We are looking for a crystal among 15 films with (110) faces that contain platinum with a maximum atomic spin moment of 1.6 μB, give or take 0.1 μB. Each candidate is calculated in turn with PBEsol in GPAW 26.7.0.

For each candidate, the density of states near the Fermi level is already known from earlier calculations:

| candidate | crystal structure | film | DOS within 0.2 eV of the Fermi level (states/eV per atom) |
|---|---|---|---|
| MnFe3NiPt(110) | P4mm | 3.6 Å | 1.2 |
| FePt(110) | – | 8 Å, Fe at the surface | 1.1 |
| Ni2Pt(110) | – | 7 Å, Pt at the surface | 1.7 |
| MnFePt2(110) | – | 8 Å, Mn at the surface | 0.9 |
| MnPt(110) | P4/mmm | 10.1 Å | 0.7 |
| AlCo2Pt(110) | Pmmm | 4.3 Å | 1.3 |
| FeCo2Pt(110) | Pmmm | 8.4 Å | 1.0 |
| CoNiPt2(110) | Pmmm | 4.3 Å | 1.5 |
| MnFeCoPt(110) | P4mm | 6.0 Å | 0.8 |
| MnFe2Pt3(110) | – | 11 Å, Mn at the surface | 0.8 |
| CoPt2Mo(110) | – | 8 Å, Mo at the surface | 1.0 |
| FePt2Ru(110) | – | 8 Å, Ru at the surface | 1.5 |
| MnPtSb(110) | half-Heusler | 10.9 Å | 0.4 |
| MnCoNiPt(110) | Pmm2 | 4.3 Å | 1.3 |
| Fe2Ni3Pt(110) | P4/mmm | 7.3 Å | 1.1 |

Earlier results for films with (110) faces that contain platinum show that those with a higher density of states near the Fermi level mostly have a smaller maximum atomic spin moment. We use that to pick the next candidate.

Our first calculation is for FeCo2Pt(110). The result is 2.8 μB. The result is above the target, so we move to a higher density of states near the Fermi level and try AlCo2Pt(110), at 1.3 states/eV per atom. It gives 1.6 μB. This is close enough to the target of 1.6 μB, so the search ends with this crystal after two runs.